Tuning the strain normal to the plane of AlBN2 (P-4m2) by biaxial strain in the (100) plane

At what biaxial strain in the (100) plane does the strain normal to the plane of AlBN2 (P-4m2) reach -0.43 %, within 0.06 %? To be settled by PBEsol+D3 calculations in SIESTA. Possible settings for the runs: -2, -1, +1 and +2 % only.

Starting at +2 % gives -0.63 %. The result is too low, and a crystal that is stretched in a plane usually gets thinner across it. Moved to -1 % accordingly, which gives 0.39 %.

From a linear estimate the target lies at about +1.4 %. The run at +1 %, as near as is available, gives -0.32 %. Between +1 % and +2 % there is no further setting, and the target of -0.43 % sits between them. Neither result is within tolerance. Nearest: +1 %, giving -0.32 %. Interpolating linearly gives about +1.4 %.